Finding the biaxial strain in the (001) plane that gives CaClF (P4/nmm) a wanted strain normal to the plane

We want the strain normal to the plane of CaClF (P4/nmm) to be 4.873 %, within 0.400 %, and vary the biaxial strain in the (001) plane to get there. The calculations use PBEsol in VASP. Only the following settings can be run: -3, -1.5, +1.5 and +3 %.

Run 1 is at -1.5 %. It gives 2.158 %.

Current value: too low. Because a crystal that is stretched in a plane usually gets thinner across it, the search moves toward -3 %. Result: 4.929 %.

That is close enough to the target 4.873 %, and the search ends after two runs.

Between the runs, an interpolation puts the exact value of 4.873 % at about -2.97 %.